Finding the biaxial strain in the (100) plane at which ZnGeSn2O4 (Cm) reaches a target mean nearest-neighbour distance

We determine at what biaxial strain in the (100) plane the mean nearest-neighbour distance of ZnGeSn2O4 (Cm) comes to 2.049 Å within a tolerance of 0.001 Å. The calculations are carried out with PBE in VASP 6.6.1. Runs are available at -2.4, -1.2, 0, +1.2 and +2.4 % and at no other setting.

The search opens with a run at +2.4 %, which gives 2.065 Å. As the current result is too high and stretching a crystal usually moves its atoms apart, the search continues on the side this indicates, with 0 %. That run gives 2.058 Å. Drawing a straight line through the two most recent results, we estimate that the target is reached near -3.1 %. We therefore run at -2.4 %, the closest available setting, and obtain 2.049 Å. The target of 2.049 Å is thus met within the tolerance, which concludes the search.

The following table gives every run of the procedure in the sequence in which it was performed.

<table>
<tr><th>strain (%)</th><th>mean nearest-neighbour distance (Å)</th></tr>
<tr><td>2.4</td><td>2.065</td></tr>
<tr><td>0</td><td>2.058</td></tr>
<tr><td>-2.4</td><td>2.049</td></tr>
</table>